Finding the strain along [001] under uniaxial stress that gives AlGa3As2P2 (Cm) a chosen uniaxial stress

For AlGa3As2P2 (Cm), a uniaxial stress of 0.802 GPa is targeted, with a tolerance of 0.200 GPa. The strain along [001] under uniaxial stress is varied, and each setting is calculated with PBE+D3(BJ) in SIESTA. Runs could be carried out at -1.5, -0.75, +0.75 and +1.5 % and at no other setting.

Starting at +1.5 %, the calculation returns 1.820 GPa.

The last result was too high. The correction follows from the fact that more stretching needs more tensile stress. The next run was made at -0.75 %. This gave -0.878 GPa.

A linear estimate puts the target at roughly +0.65 %. The nearest setting, +0.75 %, gives 0.908 GPa.

This value is within the tolerance. The search ends after three runs.

The complete set of runs is given below in the order of execution.

| strain (%) | uniaxial stress (GPa) |
|---|---|
| 1.5 | 1.820 |
| -0.75 | -0.878 |
| 0.75 | 0.908 |